At which pressure does the volume per atom of Hg2O (Pn-3m) come to 24.32 Å³, within 0.08 Å³? Calculations with MACE-MPA-0, run in MACE 0.3.16, are used to answer this. Runs can be performed at the following settings only: 0, 0.5, 1, 1.5 and 2 GPa.

First, 2 GPa is tried, giving 23.16 Å³. The value so far is too low. Since pressure lowers the volume per atom, 1.5 GPa was run next. It gave 23.50 Å³. The last two runs, joined by a straight line, point to about 0.29 GPa. At 0.5 GPa, the nearest available, 24.30 Å³ is obtained. The target is reached within the tolerance, and the search is stopped.

The table below lists the runs described above, in the sequence in which they were performed.

```
pressure (GPa)  volume per atom (Å³)
2                              23.16
1.5                            23.50
0.5                            24.30
```